## The elastic constant C11 of crystals of space group P4/mmm and the search for a target value

This search looked for a crystal among 12 crystals of space group P4/mmm with an elastic constant C11 of 305.3 GPa, within 10.0 GPa. The elastic constant C11 was computed one candidate at a time, with r2SCAN+rVV10 in the unnamed plane-wave code. For each candidate, the volume per atom was known from earlier calculations. The values were as follows.

```
candidate,volume per atom (Å³)
HfAl2SnO6,10.0
CaHfAl2O6,9.6
TiAl,16.0
SrHfAl2O6,9.9
BaMg4Si3,22.7
MnAl,13.3
CaPd5Se,16.8
CdPbS2,23.2
Sr2ZrTiO6,13.0
Ca2ZrTiO6,12.6
MgHfAl2O6,9.4
HfAl2PbO6,10.1
```

Among crystals of space group P4/mmm, a larger volume per atom had mostly come with a lower elastic constant C11 in earlier results, so this trend was followed when picking candidates.

First, CaHfAl2O6 was calculated, giving an elastic constant C11 of 421.1 GPa. This was too high, so a crystal with a larger volume per atom was chosen next: MnAl, whose volume per atom was 13.3 Å³. It gave 307.5 GPa. Since this was close enough to 305.3 GPa, this crystal was the one looked for and the search ended after two runs.